We look for a crystal with a maximum zone-centre phonon frequency without LO shift of 562.47 cm⁻¹, give or take 10.00 cm⁻¹, among 11 crystals that contain magnesium. Each candidate is calculated in turn with MACE-MPA-0 in MACE 0.3.16. The table below gives the bulk modulus for each candidate, taken from earlier calculations.

| candidate | structure | bulk modulus (GPa) |
|---|---|---|
| Mg2HgSeS2 | P3m1 | 49.43 |
| Mg2PBr | R-3m | 48.82 |
| MgRh4O8 | R3m | 113.54 |
| Mg4As2Se | P4/mmm | 50.18 |
| Mg5Cd2O7 | R-3m | 142.61 |
| MgZn2CdSe4 | P3m1 | 48.11 |
| Mg3CdCu4O8 | Pm | 105.02 |
| MgHfTa2O8 | P2 | 158.19 |
| LiMgP | Pnma | 57.33 |
| LaMgPO | R-3m | 92.24 |
| Mg3Te2S | I-4m2 | 42.33 |

Earlier results suggest a useful rule for crystals that contain magnesium: those with a higher bulk modulus mostly have a higher maximum zone-centre phonon frequency without LO shift. The search followed this rule.

First we calculate Mg2PBr and obtain 291.98 cm⁻¹. The result is below the target. We therefore pick MgRh4O8, whose bulk modulus is higher at 113.54 GPa, and obtain 532.19 cm⁻¹. Since the value is too low, the next choice is Mg5Cd2O7, with a higher bulk modulus of 142.61 GPa. Its result is 560.66 cm⁻¹. Since this crystal meets the target, we stop here.